We want to find the share of B replaced by Al that brings the density of BN (zinc blende) to 3.38 g/cm³, within 0.01 g/cm³. The density is calculated with revPBE, using ABINIT 10.8.3. Only the settings 0, 25, 50, 75 and 100 % can be used for the calculations.

At 75 %, the first calculation gives 3.26 g/cm³. That is below the target, but one point does not tell which way to go. A run at 100 % gives 3.18 g/cm³.

Since the last step made things worse, the next run is at 50 %, on the opposite side. The result is 3.32 g/cm³. The straight line through the last two points crosses the target at about 29 %. Running at 25 %, the closest available setting, gives 3.38 g/cm³. That is within the accepted range of the target, so the search finishes here.